**Search among elemental crystals for a prescribed product of resistivity and mean free path**

Among 11 elemental crystals, one with a product of resistivity and mean free path of 13.74 ×10⁻¹⁶ Ω m², within 0.30 ×10⁻¹⁶ Ω m², is sought. The product of resistivity and mean free path is calculated for one candidate at a time at the optB86b-vdW level with VASP.

The volume per atom of each candidate, as known from earlier calculations, is listed in the following table.

| candidate | structure | volume per atom (Å³) |
|---|---|---|
| Ag | fcc | 17.1 |
| Hf | fcc | 21.9 |
| Ba | fcc | 58.6 |
| Pb | fcc | 30.9 |
| Mo | bcc | 15.6 |
| Ti | fcc | 16.9 |
| Li | fcc | 20.6 |
| Pb | bcc | 30.8 |
| Os | hcp | 14.2 |
| Cu | fcc | 11.7 |
| Rh | fcc | 13.7 |

Among elemental crystals, a larger product of resistivity and mean free path has mostly been found together with a larger volume per atom in earlier work. The selection is guided accordingly.

A value of 5.99 ×10⁻¹⁶ Ω m² is obtained for Hf (fcc), the first candidate.

Since this result is too low, a crystal with a larger volume per atom is selected next: Pb (bcc), with 30.8 Å³, which gives 7.60 ×10⁻¹⁶ Ω m².

The value falls short of the target, so a candidate with a larger volume per atom is chosen. For Ba (58.6 Å³), 20.21 ×10⁻¹⁶ Ω m² is obtained.

The result lies above the target, and the next candidate is therefore Pb (fcc), whose volume per atom is smaller at 30.9 Å³. A value of 8.22 ×10⁻¹⁶ Ω m² is obtained.

The wanted crystal could not be located among the candidates examined. It is inferred from the results and the governing rule that its volume per atom lies between 30.9 Å³ and 58.6 Å³, a range in which no untried candidate is found. Across the four runs performed, the closest value, 8.22 ×10⁻¹⁶ Ω m², was computed for Pb (fcc).